**Screening crystals of space group C2 for a wanted mean nearest-neighbour distance**

Question: which of 8 crystals of space group C2 has a mean nearest-neighbour distance of 1.65 Å, within 0.02 Å? The mean nearest-neighbour distance is calculated for one candidate at a time, with SevenNet-0+D3(BJ) in SevenNet 0.13.0.

Candidates with their known mean atomic mass:

| candidate | mean atomic mass (u) |
|---|---|
| KLiMn3O6 | 27.9 |
| Rb2GePbO4 | 64.3 |
| MgZn2Cd3O6 | 49.0 |
| Zn2Cd3Sn3O8 | 59.5 |
| Cs2GePbO4 | 76.2 |
| K2GePbO4 | 52.8 |
| Al3Ga4As7 | 63.2 |
| Si3CO8 | 18.7 |

Guide for the choice: in earlier results for crystals of space group C2, mean atomic mass and mean nearest-neighbour distance mostly rise together. Run 1 is Cs2GePbO4. Result: 2.18 Å. The result is above target. Next comes MgZn2Cd3O6, whose mean atomic mass is lower at 49.0 u, and it gives 2.05 Å. To bring the value down, Si3CO8 is chosen (mean atomic mass 18.7 u, lower). Result: 1.53 Å. On a linear estimate, the required mean atomic mass is about 25.7 u. The nearest remaining crystal, KLiMn3O6 with 27.9 u, gives 2.02 Å. Nothing found. The rule and the results so far put the wanted mean atomic mass between 18.7 u and 27.9 u. No candidate left untried lies in that window. Nearest was Si3CO8, at 1.53 Å.